This brief looks among 8 sheets that contain zirconium for one with an ionisation energy of 6.47 eV, with a tolerance of 0.05 eV. Runs use LDA in VASP, one candidate at a time.

Known band gaps from earlier calculations, one per candidate:

\begin{tabular}{lrr}
\hline
candidate & form & band gap (eV) \\
\hline
ZrSeS & turned 180°, Se over Zr & 0.4 \\
ZrHfPtS6 & single layer & 1.2 \\
Zr2PtSe6 & single layer & 0.5 \\
Zr3TeSeS4 & single layer & 0.4 \\
ZrSnO4 & single layer & 2.7 \\
Zr2HfSe6 & single layer & 0.3 \\
ZrHfN2Cl2 & single layer & 2.1 \\
Zr2Se3S & single layer & 0.8 \\
\hline
\end{tabular}

For sheets that contain zirconium, earlier results show band gap and ionisation energy mostly rising together: a larger band gap usually means a higher ionisation energy. I pick candidates accordingly.

I start with Zr2HfSe6, which gives 5.63 eV.

The result is below the target. Next is ZrHfPtS6, whose band gap is larger at 1.2 eV. It gives 6.36 eV.

Too low. I pick ZrHfN2Cl2, with a larger band gap of 2.1 eV, and get 6.77 eV.

The search closes without a hit. Aiming at 6.47 eV, I expected the wanted band gap to fall between 1.2 eV and 2.1 eV, following the results so far and the search rule. No candidate left untried falls in that range. My closest result was 6.36 eV, for ZrHfPtS6.